Ni3N (P6_322): finding the biaxial strain in the (0001) plane for a given mean nearest-neighbour distance

We seek the biaxial strain in the (0001) plane at which Ni3N (P6_322) has a mean nearest-neighbour distance of 1.8886 Å (tolerance 0.0008 Å). The mean nearest-neighbour distance is calculated with PET-OMat-S, using UPET. The runs are restricted to -2, -1, 0, +1 and +2 %, and no other settings are available.

The first run, at −2 %, gives 1.8721 Å. The current result is too low. Given that stretching a crystal usually moves its atoms apart, −1 % is the sensible next choice, and it yields 1.8759 Å. A linear estimate from the last two runs puts the target near +2.3 %. We take the closest setting, +2 %, and obtain 1.8884 Å. That lies within the tolerance, and the search is complete after three runs.